Among 10 films with (001) faces that contain iron, we searched for one with a net spin moment per atom of 2.680 μB, within 0.060 μB, calculating the net spin moment per atom with PBEsol in GPAW 26.7.0 for one candidate at a time. Prior calculations supplied the density of states near the Fermi level for the candidates, which is tabulated as follows.

| candidate | crystal structure | film | DOS within 0.2 eV of the Fermi level (states/eV per atom) |
|---|---|---|---|
| Fe2MoB4(001) | Immm | 6.3 Å | 0.6 |
| Fe2Ni(001) | Cmcm | 6.8 Å | 1.1 |
| FeCo2Pt(001) | – | 9 Å, Fe at the surface | 1.0 |
| FeCoNiO3(001) | – | 13 Å, Ni at the surface | 0.8 |
| FeCo3(001) | P2/m | 8.1 Å | 1.1 |
| FeB4(001) | Pnnm | 9.0 Å | 0.3 |
| Fe3CoB4(001) | – | 8 Å, Co at the surface | 0.7 |
| Fe7Mo2(001) | – | 13 Å, Mo at the surface | 1.0 |
| FeNi2Ru(001) | – | 8 Å, Ru at the surface | 1.3 |
| Fe(001) | bcc | 5.6 Å | 1.5 |

For films with (001) faces that contain iron, earlier results indicated that the net spin moment per atom was mostly larger when the density of states near the Fermi level was higher. The choice of candidates followed this trend. We began with FeB4(001), which gave 0.064 μB. This result was too low, so a crystal with a higher density of states near the Fermi level was taken next: FeNi2Ru(001), with 1.3 states/eV per atom, gave 1.105 μB. Since the value fell short of the target, the next candidate was chosen with a higher density of states near the Fermi level. The calculation for Fe(001) (1.5 states/eV per atom) yielded 2.657 μB. With 2.657 μB, Fe(001) satisfied the target, and the search ended after three runs.